# Searching crystals of space group P3m1 for a given estimated Vickers hardness

Which of these 10 crystals of space group P3m1 reaches an estimated Vickers hardness of 2.4 GPa, within 0.1 GPa? We find out by running SevenNet-l3i5 in SevenNet 0.13.0 on one candidate after another.

Here is the volume per atom for each candidate, taken from earlier calculations.

```
candidate   volume per atom (Å³)
In2SbP                      31.6
In6As5P                     29.1
AlGa4InP6                   21.8
AlGa4InSb6                  31.1
In3Sb2As                    34.3
GaAlN2                      11.2
Ga2InAs2P                   24.6
GaInAs2                     26.8
In2SbAs                     33.0
GaInSb2                     33.2
```

Earlier results for crystals of space group P3m1 show that those with a larger volume per atom mostly have a lower estimated Vickers hardness. We use this to guide the choice. Our first calculation, for AlGa4InP6, gives 5.5 GPa. Since the result is above the target, we pick GaInAs2, with a larger volume per atom of 26.8 Å³. Result: 3.7 GPa. By a linear estimate, the target should sit at a volume per atom near 30.4 Å³. So we try AlGa4InSb6, whose volume per atom of 31.1 Å³ is closest, and obtain 2.5 GPa. This is the crystal we were looking for, found after three runs.